The target is a lattice parameter a of 8.345 Å for Mg2SnO4 (spinel), with a tolerance of 0.008 Å. The pressure is varied between runs, each calculated with LDA in CP2K. At settings other than 0, 2.5, 5 and 10 GPa, no runs could be done.

A first run is made at 0 GPa. It gives 8.504 Å.

The current result is too high, and pressure usually shortens the lattice parameters. This fixes the side on which the next setting is chosen. At 2.5 GPa the calculation gives 8.461 Å.

By a linear estimate based on the last two runs, the target lies at about 9.2 GPa. The next run is therefore at 10 GPa, with the result 8.346 Å.

The result therefore agrees with the target of 8.345 Å within the tolerance, and no further run is needed.

Each of the runs discussed above appears in the table below, in order of execution.

| pressure (GPa) | a (Å) |
|---|---|
| 0 | 8.504 |
| 2.5 | 8.461 |
| 10 | 8.346 |